# Strain normal to the plane of Si3Ge2SnC2 (Cm) and the biaxial strain in the (010) plane required for a given value

The strain normal to the plane of Si3Ge2SnC2 (Cm) is to be brought to -0.288 %, within 0.030 %, by adjusting the biaxial strain in the (010) plane. Each run is a PBE calculation in GPAW. Only the settings -1, -0.5, +0.5 and +1 % may be used for the runs.

Starting at -0.5 %, one obtains 0.157 %.

It is known that a crystal that is stretched in a plane usually gets thinner across it. With the current value too high, the appropriate next setting is therefore +1 %, giving -0.298 %. That result lies within the tolerance, and the search is complete.